This example shows how to search for the biaxial strain in the (001) plane that brings the mean nearest-neighbour distance of In4N3Cl3 (Cm) to 2.2081 Å, within 0.0007 Å. Each run is a PBEsol calculation in VASP. We are limited to a fixed set of settings here, namely -1, -0.5, 0, +0.5 and +1 %, so no other values can be chosen.

At 0 %, the first run comes out at 2.2141 Å. With the value currently too high, we can use the fact that stretching a crystal usually moves its atoms apart. This points us to −1 %, which gives 2.2077 Å. That is close enough to the target of 2.2081 Å, and we can stop.